Search over strain along [0001] under uniaxial stress for a set minimum direct gap in YAlO3 (R-3c)

The aim is to find the strain along [0001] under uniaxial stress at which the minimum direct gap of YAlO3 (R-3c) reaches 6.80 eV, to within 0.01 eV. Calculations with HSE06@PBE in GPAW are used for this. Structures come from an earlier relaxation with PBEsol. The choice of setting is confined to -3.6, -2.4, -1.2 and 0 %.

A first run at 0 % yields 7.08 eV. The search began at one end of the range, where the value came out too high. Moving to the only side left, −2.4 % gives 6.95 eV. That moved towards the target but fell short. Going further, to −3.6 %, gives 6.81 eV. That meets the target of 6.80 eV within the tolerance, and the search stops after three runs.

Each run mentioned above appears in the following table, earliest first.

| strain (%) | minimum direct gap (eV) |
|---|---|
| 0 | 7.08 |
| −2.4 | 6.95 |
| −3.6 | 6.81 |